The aim is to find the biaxial strain in the (001) plane at which the volume per atom of ReTcB4 (C2/m) reaches 8.95 Å³, to within 0.02 Å³. This is determined from calculations with PBEsol in VASP 6.6.1. Runs can be carried out at -1.5, -0.75, 0, +0.75 and +1.5 %, and nowhere in between.

The first run, at +0.75 %, gives 9.04 Å³. At this stage the result is too high. It is known that stretching a crystal usually gives it more volume, so the search moved to 0 %, which gave 8.94 Å³. The result is within the tolerance, and no further runs are needed.